Finding the biaxial strain in the (001) plane that gives ScGa3O6 (Cm) the wanted volume per atom

Which biaxial strain in the (001) plane gives ScGa3O6 (Cm) a volume per atom of 11.36 Å³, within 0.03 Å³? Calculations with MACE-MPA-0 in MACE settle this. The workflow accepts only -3.6, -2.4, -1.2 and 0 % as settings, so the answer has to come from this list.

We begin with 0 %, which gives 11.55 Å³.

So far the result is too high. We know that stretching a crystal usually gives it more volume, so the next run uses -2.4 % and gives 11.18 Å³.

A straight line through the last two points meets the target at roughly -1.2 %. At -1.2 %, the nearest setting, we get 11.36 Å³.

With this result inside the tolerance, the search is complete.